Target: band gap equal to 5.82 eV within 0.20 eV, among 11 films that contain calcium. Method r2SCAN, code unnamed, one candidate per run. Known mean nearest-neighbour distances from earlier calculations, per candidate:

```
candidate         crystal structure    film  mean nearest-neighbour distance (Å)
CaBr2(001)                   rutile   4.4 Å                                 2.79
CaSO4(100)                     Cmcm   3.5 Å                                 1.63
CaSb2(010)                   P2_1/m   4.3 Å                                 2.95
CaWO4(101)                   I4_1/a   4.7 Å                                 1.85
CaMgGe(110)            half-Heusler  14.4 Å                                 2.85
BaCa5(010)                     C2/m  12.0 Å                                 3.96
CaC2(001)                    I4/mmm   6.3 Å                                 1.67
CaClF(11-20)               P6_3/mmc   9.8 Å                                 2.43
SrCaZn4P4(010)                 C2/m   8.0 Å                                 2.49
CaF2(010)                      Pnma   7.1 Å                                 2.24
BaSrCa2Sb2O(100)               I4mm  12.0 Å                                 2.77
```

In films that contain calcium, the mean nearest-neighbour distance and band gap have mostly moved in opposite directions in earlier results: a larger mean nearest-neighbour distance, a smaller band gap. That is used to pick the next candidate. I started with CaSb2(010). Result: 0.00 eV. The result is too low. CaSO4(100), whose mean nearest-neighbour distance is 1.63 Å and so smaller, gives 5.87 eV. This crystal meets the target within the tolerance. Total: two runs.